## Biaxial strain in the (111) plane required for a target density of states near the Fermi level in TiNbCo4 (F-43m)

Task: find the biaxial strain in the (111) plane at which the density of states near the Fermi level of TiNbCo4 (F-43m) reaches 1.560 states/eV per atom, within 0.007 states/eV per atom. Calculations with LDA in VASP answer this. Before the calculations, each structure was relaxed with PBEsol. Only the following settings are available for runs: 0, +1.2, +2.4 and +3.6 %.

Run 1 is at +3.6 %: 1.672 states/eV per atom. The first run already used a setting at the end of the range, and its value came out too high. That leaves only the settings on one side of it, so the next run uses +2.4 %. It gives 1.612 states/eV per atom. A linear estimate from the last two runs puts the target at about +1.4 %. The run at +1.2 %, the closest setting, gives 1.563 states/eV per atom. This is close enough to 1.560 states/eV per atom. The search is complete.